At which pressure does CoNi2RuSi8 (Cmmm) reach a density of 5.442 g/cm³, within 0.020 g/cm³? We answer that by running PBE calculations in VASP 6.6.1. The runs are limited to 0, 4, 8 and 12 GPa, with nothing in between.

At 0 GPa, the result is 5.091 g/cm³.

So far the result is too low. The physics helps here: pressure raises the density. Following that, we pick 8 GPa, which comes out at 5.334 g/cm³.

A linear estimate based on the last two runs says about 11.6 GPa. The nearest setting we have is 12 GPa, giving 5.438 g/cm³.

So we're within the tolerance, and that ends the search.